At which pressure does the volume per atom of Ca (fcc) reach 31.6 Å³, within 0.5 Å³? Calculations with PBE in GPAW answer this. Calculations are available only at the following settings: 0, 2, 4 and 8 GPa.

A first calculation at 0 GPa yields 42.2 Å³. So far the result is too high. It is known that pressure lowers the volume per atom. The search therefore continues with 2 GPa and obtains 38.3 Å³. The linear estimate from the last two runs is about 5.4 GPa. We take 4 GPa, the nearest setting available, and obtain 35.5 Å³. Drawing a straight line through the last two results puts the target near 6.8 GPa. At the nearest setting, 8 GPa, the result is 31.5 Å³. That falls within the tolerance, which ends the search. It took four runs in total.